Using PET-OMAD-S in UPET, we calculate the lattice parameter a of one candidate at a time, looking among 9 crystals with the rock-salt structure that contain oxygen for one that gives 5.142 Å within 0.040 Å. Before starting, it helps to list what we already know: the mean atomic mass of every candidate.

```
candidate  mean atomic mass (u)
NiO                          37
CdO                          64
BaO                          77
VO                           33
PbO                         112
BeO                          13
ZnO                          41
CaO                          28
MgO                          20
```

Earlier results for crystals with the rock-salt structure that contain oxygen show that those with a higher mean atomic mass mostly have a larger lattice parameter a. We can use this to guide our choice.

The first candidate is ZnO, and its lattice parameter a comes out as 4.267 Å. To bring the value up toward the target, we try CdO, with a higher mean atomic mass of 64 u. The result is 4.698 Å. If the mean atomic mass and the result were linked by a straight line, the target would sit at about 88 u. We choose BaO, whose mean atomic mass of 77 u is closest, and get 5.510 Å. The search is now finished, and it has not found the crystal we were after. From the rule behind the search and the values computed so far, the mean atomic mass should fall between 64 u and 77 u. Checking the remaining candidates shows that none of them is in this range. The nearest result came from BaO, at 5.510 Å.